Dependence of the density of Sr3Ca3ZnAu2Hg (Amm2) on the biaxial strain in the (001) plane

At what biaxial strain in the (001) plane does the density of Sr3Ca3ZnAu2Hg (Amm2) come to 5.738 g/cm³, within 0.010 g/cm³? To find out, calculations were run with PBEsol in VASP. Calculations are available only at the settings -2.4, -1.2, 0, +1.2 and +2.4 %.

The first run, at 0 %, gives 5.778 g/cm³. At this stage the value was too high. It is known that stretching a crystal usually lowers its density. The search therefore turned to +2.4 %, and the result was 5.640 g/cm³. From the last two runs, a linear estimate puts the target at roughly +0.7 %. At +1.2 %, the nearest setting available, the result is 5.709 g/cm³. Although the target of 5.738 g/cm³ lies between the results for 0 % and +1.2 %, which are adjacent settings, neither result is within the tolerance. Of the two, +1.2 % comes closest, giving 5.709 g/cm³. Interpolating linearly between them, the target would be reached at about +0.7 %.